**GaAs (zinc blende): finding the share of Ga replaced by Al that gives the wanted density**

I looked for the share of Ga replaced by Al that gives GaAs (zinc blende) a density of 4.509 g/cm³, allowing 0.080 g/cm³ either way. The calculations use PBEsol in Quantum ESPRESSO. The available runs cover 0, 25, 50, 75 and 100 % and nothing in between.

The run at 0 % comes out at 5.299 g/cm³. My first run used a setting at one end of the available range, and the value came out too high. That left only the settings on one side. I ran 25 % next, and it gave 4.889 g/cm³.

A straight line through the last two runs reaches the target at about 48 %. The nearest setting available is 50 %, which gives 4.489 g/cm³. That is within the tolerance, so I ended the search here after three runs.